**Finding the biaxial strain in the (001) plane that gives Sr3Ru2Br2O5 (I4/mmm) a target strain normal to the plane**

Question: at which biaxial strain in the (001) plane does the strain normal to the plane of Sr3Ru2Br2O5 (I4/mmm) come to -6.057 %, within 0.700 %? I answer it with PBEsol calculations in VASP. I have no settings other than -3, -1.5, +1.5 and +3 % to work with.

I start at +1.5 %. It gives -3.443 %. I need to correct a value that is too high. Given that a crystal that is stretched in a plane usually gets thinner across it, the setting to try is +3 %. It yields -6.254 %. This is close enough to -6.057 %. The search ends after two runs.